**Finding a target formation energy among crystals that contain scandium**

Among 12 crystals that contain scandium, one with a formation energy of -1.1391 eV/atom, within 0.0600 eV/atom, is sought. Calculations use BEEF-vdW in VASP 6.6.1, for one candidate at a time. The mean nearest-neighbour distance of each candidate is known from earlier calculations. The values are listed below.

| candidate | mean nearest-neighbour distance (Å) |
|---|---|
| Y3ScO (Pm-3m) | 2.642 |
| ScTaPb2O6 (Fm-3m) | 2.195 |
| ScAuSe2 (R-3m) | 2.523 |
| ScInTe2 (R-3m) | 3.099 |
| Ca2ScTaO6 (Fm-3m) | 2.167 |
| ScAuTe2 (R-3m) | 2.702 |
| ScCuS2 (I-42d) | 2.392 |
| Y2Sc2O (P4/mmm) | 2.530 |
| Sc2TaN3O (Immm) | 1.955 |
| ScAuO2 (R-3m) | 2.100 |
| ScTaSn2O6 (Fm-3m) | 2.188 |
| ScAl2Ag3O6 (C2/m) | 2.013 |

The choice follows a trend seen in earlier results for crystals that contain scandium. Those with a larger mean nearest-neighbour distance mostly have a higher formation energy.

The search begins with ScInTe2, which gives a formation energy of -0.8694 eV/atom. The result is too high. We turn to a smaller mean nearest-neighbour distance and choose Y3ScO (2.642 Å). It yields -1.1398 eV/atom. This crystal meets the target of -1.1391 eV/atom. No more candidates need testing.